This section asks which biaxial strain in the (10-10) plane gives LiCoO2 (R-3m) a density of 5.18 g/cm³, within 0.01 g/cm³, and answers it with WC calculations in SIESTA 5.4.2. Calculations can be done at -3, -2, -1 and 0 % and at no other setting.

The search begins at 0 %, with a result of 5.11 g/cm³. It is known that stretching a crystal usually lowers its density. With the current value too low, the search continues at -2 %, which yields 5.26 g/cm³. A straight line through the last two runs reaches the target at about -0.9 %. The nearest setting available is -1 %, which gives 5.18 g/cm³. This agrees with 5.18 g/cm³ to within the tolerance, and the search is complete.